### Search over biaxial strain in the (001) plane for the target minimum optical phonon frequency of NbVO5 (Cm)

This entry tracks a search for the biaxial strain in the (001) plane that brings the minimum optical phonon frequency of NbVO5 (Cm) to 42.28 cm⁻¹, within 4.00 cm⁻¹, using PBEsol calculations in VASP. Bear in mind that we can only look at -1.6, -0.8, 0 and +0.8 %, since those are the settings for which runs can be done here.

At 0 %, the starting point, the result is 80.70 cm⁻¹.

Too high so far, and one point is not enough to choose a direction. The second run, at +0.8 %, gives 44.73 cm⁻¹. The search is finished: the result lies within the tolerance, reached in two runs.